Tuning the volume per atom of PtSn4 (Ccce) by biaxial strain in the (001) plane

This search varies the biaxial strain in the (001) plane for PtSn4 (Ccce). The target is a volume per atom of 24.49 Å³, give or take 0.02 Å³. The calculations use rev-vdW-DF2 in VASP. Runs are possible only at 0, +0.5, +1 and +1.5 %.

First run: at 0 %, the value is 24.19 Å³.
The current value is too low. The next setting follows from physics, because stretching a crystal usually gives it more volume. We choose +1 %. It yields 24.49 Å³.
The tolerance is met, so the search ends. It took two runs in total.